# Which pressure gives HfCoSi (half-Heusler) the wanted mean nearest-neighbour distance

For HfCoSi (half-Heusler), the pressure that gives a mean nearest-neighbour distance of 2.458 Å, within 0.003 Å, is sought here with PBEsol in GPAW. Calculations can be carried out only at the following settings: 0, 3, 6 and 12 GPa.

The search starts at 0 GPa, which gives 2.484 Å. Physically, pressure usually brings the atoms closer together. The value so far being too high, the next run uses 6 GPa and produces 2.456 Å.

This meets the target of 2.458 Å within the tolerance, and no further runs are needed after two runs. For exactly 2.458 Å, interpolation between runs gives about 5.57 GPa.